Calculations with the chgnet package at the CHGNet 0.3.0+D3(BJ) level were carried out candidate by candidate to find which of 11 crystals of space group Fm-3m has a lattice parameter a of 8.11 Å within 0.10 Å. The mean atomic mass of each candidate, which was already known, is listed in the following table.

<table>
<tr><th>candidate</th><th>mean atomic mass (u)</th></tr>
<tr><td>Ba2LuRuO6</td><td>65</td></tr>
<tr><td>Cs2AgBiCl6</td><td>80</td></tr>
<tr><td>K2AgBiCl6</td><td>61</td></tr>
<tr><td>Cs2ScInBr6</td><td>91</td></tr>
<tr><td>Ba2TiPbO6</td><td>63</td></tr>
<tr><td>Cs2InAuBr6</td><td>106</td></tr>
<tr><td>Rb2AgBiCl6</td><td>70</td></tr>
<tr><td>Cs2NaLaCl6</td><td>64</td></tr>
<tr><td>Cs2LiMoF6</td><td>48</td></tr>
<tr><td>Ba2TiSnO6</td><td>54</td></tr>
<tr><td>Cs2InBiBr6</td><td>107</td></tr>
</table>

The choice among the candidates is guided by earlier results for crystals of space group Fm-3m, in which a higher mean atomic mass mostly came with a larger lattice parameter a.

The first candidate is Cs2InBiBr6, with a calculated lattice parameter a of 11.81 Å. Being too high, this led us to a candidate with a lower mean atomic mass, namely Ba2TiSnO6 (54 u), for which the calculation gives 8.17 Å. Since this lies within the tolerance, this crystal is the one that was looked for, and two runs were needed in all.